Among 14 films with (111) faces, one with a surface energy of 2.188 J/m² within 0.050 J/m² is sought. PET-OMat-S calculations in UPET 0.3.1 treat one candidate at a time.

Known mean nearest-neighbour distance of the candidates, from earlier calculations:

| candidate | crystal structure | film | mean nearest-neighbour distance (Å) |
|---|---|---|---|
| YB6(111) | Pm-3m | 4.7 Å | 1.78 |
| Fe3Pt(111) | Cu3Au type | 8.5 Å | 2.60 |
| Ag2Ru(111) | antifluorite | 10.8 Å | 2.66 |
| Ni3Pt(111) | Cu3Au type | 8.3 Å | 2.54 |
| GaFe3(111) | Cu3Au type | 8.4 Å | 2.53 |
| MgZr3(111) | Cu3Au type | 10.2 Å | 3.05 |
| HfRh3(111) | Cu3Au type | 11.2 Å | 2.73 |
| FePd3(111) | Cu3Au type | 9.0 Å | 2.65 |
| Mg2Sn(111) | antifluorite | 11.8 Å | 2.89 |
| CuAu3(111) | Cu3Au type | 4.6 Å | 2.74 |
| Fe3Ni(111) | Cu3Au type | 4.0 Å | 2.45 |
| FeNi3(111) | Cu3Au type | 8.2 Å | 2.45 |
| VPt3(111) | Cu3Au type | 11.3 Å | 2.69 |
| MnNi3(111) | Cu3Au type | 8.2 Å | 2.49 |

Among films with (111) faces, a larger mean nearest-neighbour distance has mostly gone with a lower surface energy in earlier results. The choice of the next candidate relies on this, within films with (111) faces only. The first candidate is VPt3(111), with a surface energy of 1.571 J/m². This is too low, so a crystal with a smaller mean nearest-neighbour distance is next: Fe3Ni(111), with 2.45 Å. It gives 2.198 J/m². With this result the crystal meets the target of 2.188 J/m², after two runs in all.